At which biaxial strain in the (0001) plane does the volume per atom of MoTeSe (P3m1) reach 21.39 Å³, within 0.05 Å³? This question is answered by calculations with PET-OMat-S+D3(BJ) in UPET. Only the settings -1.5, -0.75, 0, +0.75 and +1.5 % can be used in the calculations.

Starting at 0 %, the value comes out as 21.90 Å³. Because the current value is too high and stretching a crystal usually gives it more volume, the setting is moved accordingly. The run at -0.75 % gives 21.66 Å³. According to a straight line through the last two points, the target lies at roughly -1.59 %. At -1.5 %, the nearest available setting, the value is 21.41 Å³. This agrees with the target of 21.39 Å³ within the tolerance, which concludes the search after three runs.